GaAs (wurtzite): finding the biaxial strain in the (0001) plane that gives the wanted volume per atom

For GaAs (wurtzite), which biaxial strain in the (0001) plane gives a volume per atom of 23.5 Å³? A result within 0.1 Å³ counts. We find out with GFN1-xTB in tblite 0.8.0. The calculations can be done at -3, -1.5, 0, +1.5 and +3 %. No other settings are available.

At 0 %, the first run gives 24.1 Å³. With the value too high, we look to what we know: stretching a crystal usually gives it more volume. This points to -3 %, which gives 23.0 Å³.

The linear estimate from the last two runs is about -1.6 %. The nearest setting is -1.5 %. There we get 23.5 Å³. The search ends here, after three runs, since this result meets the target within the tolerance.

The table below lists all of these runs, in the order they were made.

```
strain (%)  volume per atom (Å³)
0                           24.1
-3                          23.0
-1.5                        23.5
```